**Search among crystals of space group R-3m that contain tungsten for a given volume per atom**

Among 12 crystals of space group R-3m that contain tungsten, one with a volume per atom of 13.72 Å³, within 0.30 Å³, is sought. The volume per atom is obtained with LDA in SIESTA, one candidate per run.

The candidates and their known mean atomic mass are as follows.

```
candidate  mean atomic mass (u)
TiWC2                        64
ZrWC2                        75
TaW                         182
WMo                         140
W2SiC                       102
HfWC2                        97
CuW                         124
Ta2WB6                       68
NbW                         138
NiW                         121
W2N                         127
Nb2W3Mo3                    128
```

For crystals of space group R-3m that contain tungsten, earlier results link a higher mean atomic mass with a larger volume per atom in most cases. Candidates are picked on that basis. The search starts with TaW, which gives 16.69 Å³. Since the value is above the target, a crystal with a lower mean atomic mass is chosen next. This is NbW (138 u), which gives 16.67 Å³. The result is too high, so the next candidate has a lower mean atomic mass: W2SiC, at 102 u. It gives 12.46 Å³. Fitting a straight line to the last two points gives a target mean atomic mass near 113 u. NiW, with 121 u, is the nearest candidate left and gives 12.94 Å³. Since the value is below the target, a crystal with a higher mean atomic mass is chosen next. This is Nb2W3Mo3 (128 u), which gives 15.69 Å³. The value exceeds the target, so the search moves to a lower mean atomic mass. CuW, at 124 u, gives 13.55 Å³. With this result the target of 13.72 Å³ is met, and the search stops after six runs.